**Selecting one of the crystals that contain germanium by its longitudinal speed of sound**

To find which of 14 crystals that contain germanium has a longitudinal speed of sound of 2.8 km/s within 0.2 km/s, I calculated the candidates one by one with PET-OMat-S in UPET. From earlier calculations, I have the following values of mean nearest-neighbour distance for the candidates.

```
candidate          mean nearest-neighbour distance (Å)
PtGeTeS (R3m)                                    2.660
GePb2C (P-4m2)                                   2.491
Ge3Sn2Te4Se (Cm)                                 2.846
Si3Ge7 (Imm2)                                    2.423
CrCuGe2O6 (R3)                                   1.925
Cr6GeSn (P-3m1)                                  2.482
Mg2SiGeN4 (P2_1)                                 1.864
SiGeSnN4 (Pm)                                    1.817
Cd2Ge2Bi3P (C2)                                  2.596
HfTaSiGe (P2_1/m)                                2.598
Nb2Ge (CdI2 type)                                2.667
VMoGe4 (P2_1/m)                                  2.589
LaMnCrGe2 (I-4m2)                                2.637
ZrPtGe2 (Pmc2_1)                                 2.625
```

For crystals that contain germanium, earlier calculations show that the longitudinal speed of sound mostly falls as the mean nearest-neighbour distance rises: a larger mean nearest-neighbour distance usually comes with a lower longitudinal speed of sound. This guided my choice.

The first candidate is Cr6GeSn, whose longitudinal speed of sound comes out as 5.7 km/s.

To bring the result down, I turned to Ge3Sn2Te4Se, which has a larger mean nearest-neighbour distance of 2.846 Å. Its result is 2.9 km/s.

That is within the tolerance of the target, and I stopped the search at this crystal.